Among 13 crystals that contain oxygen, we look for an elastic constant C33 of 233.1 GPa, within 20.0 GPa, and run LDA in CP2K on one candidate at a time.

Each candidate already has a calculated formation energy, shown in the table.

| candidate | formation energy (eV/atom) |
|---|---|
| InPO3 (R3m) | -1.77 |
| ScSbO4 (I4_1/amd) | -2.25 |
| Ti2CO (R-3m) | -2.04 |
| ScAlIn2O6 (P-6m2) | -2.67 |
| ScNO4 (I4_1/amd) | -1.79 |
| SnO (P4/nmm) | -1.39 |
| SiO2 (rutile) | -3.06 |
| GaNO4 (I-4) | -0.93 |
| CdBiO3 (R3) | -1.09 |
| MgSnO3 (R-3) | -2.28 |
| RbKSn2O3 (R-3m) | -1.55 |
| CaPbO3 (R-3) | -2.08 |
| Sb2SeO2 (I4/mmm) | -0.92 |

The search draws on earlier results for crystals that contain oxygen, in which the elastic constant C33 is mostly lower where the formation energy is higher.

Our first calculation, on CdBiO3, returns 121.0 GPa. Too low. The next candidate, RbKSn2O3, has a lower formation energy (-1.55 eV/atom) and yields 66.6 GPa. The result for RbKSn2O3 moves away from the target, against the rule of thumb, so the formation energy is not all that counts. The search goes on. Since the value lies below the target, we choose a lower formation energy and calculate Ti2CO (-2.04 eV/atom), which gives 447.6 GPa. A linear estimate from the last two results suggests a formation energy of about -1.76 eV/atom. Among those left, InPO3 is nearest, at -1.77 eV/atom. Its result is 235.0 GPa. That matches the target of 233.1 GPa, and the search stops after four runs.